One candidate at a time, WC runs in Quantum ESPRESSO look for a crystal among 8 crystals that contain arsenic with a maximum atomic spin moment of 3.683 μB, within 0.100 μB. The structures were relaxed beforehand with PBEsol, a different method. From earlier calculations, the candidates have the following densities of states near the Fermi level:

```
candidate          DOS within 0.2 eV of the Fermi level (states/eV per atom)
FeAs (NiAs type)                                                        0.89
SrLiMnAs2 (I-4m2)                                                       0.32
CoAs (wurtzite)                                                         0.88
SrMnAuAs2 (I-4m2)                                                       0.26
Ca3VAs2C (P-6m2)                                                        0.57
CrAs (NiAs type)                                                        0.59
FeAs (rock salt)                                                        1.47
KFe2As2 (I4/mmm)                                                        0.84
```

Earlier results for crystals that contain arsenic show that a higher density of states near the Fermi level mostly goes with a smaller maximum atomic spin moment, which guides the choice.

1. First candidate: FeAs (rock salt), with a maximum atomic spin moment of 2.275 μB.
2. Since the result falls short of the target, the next candidate is chosen with a lower density of states near the Fermi level. This is FeAs (NiAs type), with a density of states near the Fermi level of 0.89 states/eV per atom, and its calculation yields 1.016 μB.
3. FeAs (NiAs type) breaks the rule of thumb and moves away from the target. Since density of states near the Fermi level is not all that counts, the search goes on. To go up, the next choice is SrMnAuAs2, whose density of states near the Fermi level of 0.26 states/eV per atom is lower. It gives 3.647 μB.

This crystal fits the target, so the search stops here.